# SiO2 (P3_221): determination of the pressure required for a specified density

We require the pressure that brings the density of SiO2 (P3_221) to 2.90 g/cm³ (tolerance 0.01 g/cm³). Runs were made with VASP at the LDA level. Only the settings 0, 1.5, 3 and 4.5 GPa are available for calculation.

A first calculation at 0 GPa yields 2.70 g/cm³. Because pressure raises the density, a value that is too low points towards 3 GPa. That setting is run next and yields 2.90 g/cm³. That is close enough to the target, and the search stops at this point.